Using SIESTA 5.4.2 and PBE, the effective hole mass of 11 crystals that contain aluminium is calculated one candidate at a time until a value of 0.62 mₑ within 0.07 mₑ is found. The table below lists the minimum direct gap of each candidate, taken from earlier calculations.

| candidate | structure | minimum direct gap (eV) |
|---|---|---|
| LuTa2AlO8 | P2 | 3.82 |
| AlGa2TlP4 | Pm | 0.68 |
| Y3AlGa2N6 | Cm | 1.81 |
| Al3Ga2As3P2 | R3m | 1.04 |
| LaYAl2O6 | P-3m1 | 3.62 |
| Al4As3P | Amm2 | 1.52 |
| Al2GaIn2N5 | C2 | 1.41 |
| AlIn2AsP2 | I-4m2 | 0.81 |
| ScTa2AlO8 | I-4 | 3.54 |
| Sc3AlGaN5 | R3m | 1.56 |
| Al2InBN4 | Pm | 2.11 |

For crystals that contain aluminium, earlier results indicate that the effective hole mass is mostly larger where the minimum direct gap is larger. Candidates are chosen accordingly.

Calculation of the first candidate, Al3Ga2As3P2, yields 0.21 mₑ.

With the result too low, Sc3AlGaN5 is calculated next, as its minimum direct gap of 1.56 eV is larger. The value obtained is 0.65 mₑ.

The target of 0.62 mₑ is met, so this is the crystal that was looked for.